# Identifying a crystal with a set longitudinal speed of sound among crystals that contain boron

Which of 12 crystals that contain boron has a longitudinal speed of sound of 9.455 km/s, within 0.200 km/s? We calculate longitudinal speed of sound for one candidate at a time, at the r2SCAN level with GPAW. Below, the candidates are listed with their known mean atomic mass.

| candidate | structure | mean atomic mass (u) |
|---|---|---|
| HfTaB2 | P4/mmm | 95.3 |
| AlB3As4 | Amm2 | 44.9 |
| MoB3 | R-3m | 32.1 |
| GaBP2 | P-4m2 | 35.6 |
| VB2 | P6/mmm | 24.2 |
| LaB6 | Pm-3m | 29.1 |
| B2SbAs | P-4m2 | 54.6 |
| YB6 | Pm-3m | 22.0 |
| TaB2 | P6/mmm | 67.5 |
| BP | wurtzite | 20.9 |
| BAs | zinc blende | 42.9 |
| NbB2 | P6/mmm | 38.2 |

For crystals that contain boron, earlier results show that a higher mean atomic mass mostly goes with a lower longitudinal speed of sound. This trend guides the choice of the next candidate.

The first candidate, BP, gives a longitudinal speed of sound of 11.640 km/s. A higher mean atomic mass is needed, and AlB3As4 (44.9 u) is calculated next, returning 7.024 km/s. Next comes MoB3, whose mean atomic mass of 32.1 u is closest to the linear estimate of 32.3 u. Its result is 10.008 km/s. Linear estimation from the latest pair suggests a mean atomic mass near 34.5 u, so GaBP2 (35.6 u) is next, yielding 7.934 km/s. Combining the completed calculations with the search criterion places the mean atomic mass of the sought crystal between 32.1 u and 35.6 u. None of the untested candidates lies within this window. Among the crystals computed so far, MoB3 came closest, with 10.008 km/s.